We look for a crystal with a maximum zone-centre phonon frequency without LO shift of 391.69 cm⁻¹, within 20.00 cm⁻¹, among 13 crystals of space group Fm-3m. Candidates are calculated one at a time with MACE-MPA-0, using MACE 0.3.16. The following table gives the mean nearest-neighbour distance of the candidates, based on earlier calculations.

```
candidate  mean nearest-neighbour distance (Å)
Li6ZnCl8                                2.5406
YAg3Br6                                 2.9863
AlRu3                                   2.6249
Mg6MnO8                                 2.0416
Ca2GaOsO6                               2.1131
SrTi2PbO6                               2.1443
La2ZrZnO6                               2.2005
Ba2AlRuO6                               2.1487
CaLi6Cl8                                2.6350
Sr2TiGeO6                               2.0904
TaPb2BiO6                               2.2348
LaYAl2O6                                2.0407
ZrRuPb2O6                               2.1879
```

Earlier results for crystals of space group Fm-3m show that those with a larger mean nearest-neighbour distance mostly have a lower maximum zone-centre phonon frequency without LO shift. This guides the choice of candidates. The search begins with LaYAl2O6. Its maximum zone-centre phonon frequency without LO shift is 793.31 cm⁻¹. Since the value is too high, the next choice is Li6ZnCl8, with a larger mean nearest-neighbour distance of 2.5406 Å. The result is 386.39 cm⁻¹. The result lies within the tolerance, which makes this the crystal the search set out to find.